### Picking one of the crystals of space group P2_1/c by its band gap

I searched 14 crystals of space group P2_1/c for one with a band gap of 3.58 eV, allowing 0.20 eV either way. The band gap of each candidate came from a separate HSEsol calculation in VASP. For the crystal structures, a relaxation with another method, PBEsol, was done first.

What we did know from the start is the mean atomic mass of each crystal:

| candidate | mean atomic mass (u) |
|---|---|
| Pb2O3 | 92.48 |
| Ni2P2O7 | 26.48 |
| AgSb2 | 117.13 |
| ZrO2 | 41.07 |
| CdP4 | 47.26 |
| IrAs2 | 114.02 |
| PtSeS | 102.04 |
| TiGeO4 | 30.75 |
| TiO2 | 26.62 |
| FeSbS | 69.89 |
| Ag2Te | 114.45 |
| Sc2ZnSiO6 | 27.94 |
| CdSb4 | 119.89 |
| HfO2 | 70.16 |

A helpful pattern from earlier work on crystals of space group P2_1/c is that those with a higher mean atomic mass mostly have a smaller band gap. We can use that to decide which candidate to try. The search begins with CdP4. Its band gap is 0.82 eV. This is less than the target, which points toward a lower mean atomic mass. Ni2P2O7, with 26.48 u, gives 4.88 eV. A straight line through the last two results puts the target at a mean atomic mass of about 33.13 u. Of the crystals left, TiGeO4 comes nearest (30.75 u), and it gives 3.10 eV. Too low, so the next choice is a crystal whose mean atomic mass is lower. That is TiO2, at 26.62 u, and it comes out at 3.66 eV. That is close enough to 3.58 eV, so the search stops with this crystal.